Goal: an elastic constant C11 of 78.86 GPa for InCuTe2 (I-42d), within 1.00 GPa, by adjusting the pressure. Calculations: PBEsol, VASP. I have 0, 1.5, 3 and 6 GPa to choose from when setting up runs, and nothing in between.

The first run, at 0 GPa, gives 68.38 GPa. Since the starting setting was already an extreme one and the result was too low, I could only move in one direction. The next run, with 3 GPa, gives 81.83 GPa. Between 0 GPa and 3 GPa lies the target, so 1.5 GPa is next: 75.46 GPa. Result of the search: no setting fits. 78.86 GPa falls between the results for the neighbouring settings 1.5 GPa and 3 GPa, outside the tolerance of both. Closest is 3 GPa (81.83 GPa). A straight line through the two results crosses the target at about 2.3 GPa.